The minimum direct gap of TiNiO3 (R3c) should come to 2.215 eV, within 0.005 eV. The question is which biaxial strain in the (0001) plane achieves this, and r2SCAN calculations in VASP settle it. The calculations could be run only at -2, -1, 0, +1 and +2 %.

The search begins at +2 %, which gives 2.299 eV. Starting at one end of the range gave a value above the target. The search can now only go in one direction. It continues with +1 %. The result there is 2.276 eV. The last two runs define a straight line. It hits the target at roughly -1.7 %. At -2 %, the nearest setting, the value is 2.205 eV.

The runs at -2 % and +1 % bracket the target. A run at 0 %, in between, gives 2.254 eV. Between -2 % and 0 %, the value crosses the target. The next step is -1 %, within that interval. It returns 2.230 eV. The two neighbouring settings -2 % and -1 % enclose the target of 2.215 eV. Yet neither result lands within the tolerance. There is no setting in between to try. The best available is -2 %, at 2.205 eV. A linear estimate places the target near -1.6 %.